This search aims to find the share of As replaced by Sn at which AlInAs2 (P-3m1) attains a lattice parameter c of 6.41 Å, to within 0.03 Å, using PET-OMAD-S calculations in UPET 0.3.1. Only the settings 0, 5.56, 12.5 and 25 % were available for the calculations, and any answer must be drawn from them.

A first calculation at 25 % gives 6.94 Å. With the first run at a limit of the range and its value too high, the search could move in one direction only. It turned next to 12.5 %, and the result was 6.61 Å. A linear estimate from the last two runs points to about 4.9 %, so we run at 5.56 %, the closest available setting, and obtain 6.52 Å. The previous step moved toward the target without reaching it, so we continue to 0 %, which yields 6.41 Å. The value is therefore acceptable, and the search concludes after four runs in total.